### Finding the biaxial strain in the (001) plane that gives AlBN2 (P-4m2) a chosen volume per atom

At which biaxial strain in the (001) plane does the volume per atom of AlBN2 (P-4m2) reach 8.064 Å³, within 0.020 Å³? Calculations with PBEsol in VASP answer this. The possible settings are 0, +1.5, +3 and +4.5 %. Values between them were not calculated.

At +4.5 %, the first result is 8.515 Å³.

The last result was too high. In general, stretching a crystal usually gives it more volume. This led to +1.5 % as the next setting, with a result of 8.220 Å³.

By a linear estimate, the target lies at about -0.1 %. The run is made at 0 %, the nearest possible setting. It yields 8.062 Å³.

This is close enough to the target. The search took three runs in all.

The runs are collected in the table below. They are listed in the order in which they were carried out.

```
strain (%),volume per atom (Å³)
4.5,8.515
1.5,8.220
0,8.062
```